### Matching a set Debye temperature within crystals that contain manganese

Target: a Debye temperature of 184.7 K, give or take 10.0 K. Candidates: 13 crystals that contain manganese. Method: MACE-MPA-0 in MACE, one crystal per run.

Here is the mean nearest-neighbour distance of each candidate, known from earlier calculations:

```
candidate   structure  mean nearest-neighbour distance (Å)
MnCdTe2          C2/m                                 2.94
MnPdPtRu         Pmmm                                 2.74
MgTi4MnO8       F-43m                                 2.02
MnSnSe3            R3                                 2.67
Y2MnCo2Ni        Pmma                                 2.67
Mn6Hg2CN       P4/mmm                                 2.17
Mn2FeC6N6       P-31m                                 1.37
MnNiF6            R-3                                 1.86
Mn3GaC          Pm-3m                                 2.09
MnFe2Pt         P-6m2                                 2.53
MnAgPtPb        F-43m                                 2.89
Mn2In8CuAg       P422                                 2.82
MnSb4            C2/m                                 2.64
```

Earlier results on crystals that contain manganese link the two properties. Where the mean nearest-neighbour distance is larger, the Debye temperature is mostly lower, and this guides which candidate to try.

Mn2FeC6N6 first. Its Debye temperature is 539.4 K. Since that is too high, we pick a crystal with a larger mean nearest-neighbour distance, namely MnFe2Pt at 2.53 Å. It gives 296.0 K. Too high, so we go to a larger mean nearest-neighbour distance: MnAgPtPb (2.89 Å), which gives 114.2 K. Linear estimate from the last two results: a mean nearest-neighbour distance of about 2.75 Å. The closest remaining candidate is MnPdPtRu (2.74 Å). Result: 369.5 K. A straight line through the last two results puts the target at a mean nearest-neighbour distance of about 2.85 Å. Of the candidates left, Mn2In8CuAg comes nearest, at 2.82 Å, and gives 193.1 K. With 193.1 K, Mn2In8CuAg is within the tolerance. Done after five runs.